## Ni2Pd (C2/c): adjusting the biaxial strain in the (010) plane to obtain a set in-plane stress

The question was at which biaxial strain in the (010) plane Ni2Pd (C2/c) would have an in-plane stress of 2.44 GPa, to within 0.50 GPa. Calculations with PET-OMat-S in UPET were used to answer it. We were able to run the calculations at -1.6, -0.8, +0.8 and +1.6 % and at no other settings.

The first run, at -1.6 %, gave -5.29 GPa. At this point the value was too low. From physics, more stretching needs more tensile stress. Following this, -0.8 % was run next and gave -2.67 GPa. A straight line through the last two runs reached the target at about +0.76 %. The nearest available setting was +0.8 %, which gave 2.58 GPa. Since this lay within the tolerance, no further runs were needed, and three runs had been made in total.